The aim is to find which of 12 crystals of space group P-3m1 has an elastic constant C11 of 93 GPa, to within 10 GPa. The elastic constant C11 is calculated for one candidate at a time with PET-OMat-S in UPET.

The mean nearest-neighbour distance of each candidate, known from earlier calculations, is listed below.

```
candidate,mean nearest-neighbour distance (Å)
HfTi2C2N,2.191
BaSrPt2AsP,2.759
CaMg2Sb2,2.952
AuPtSn2,2.769
MnCrBi2,2.868
CoCuSn2,2.584
Co3Ni2Ir,2.499
Fe2N3,1.701
CaMn3Te4,2.925
LaMg2Ge2,2.831
HfTi2N3,2.168
Ta2NbP3,2.527
```

Among crystals of space group P-3m1, a larger mean nearest-neighbour distance has mostly gone with a lower elastic constant C11 in earlier results. The search uses this to pick the next candidate.

1. First, BaSrPt2AsP is calculated: 130 GPa.
2. As the result is too high, the search moves to a larger mean nearest-neighbour distance, choosing LaMg2Ge2 (2.831 Å). This gives 86 GPa.

With 86 GPa, LaMg2Ge2 meets the target of 93 GPa. This required two runs in all.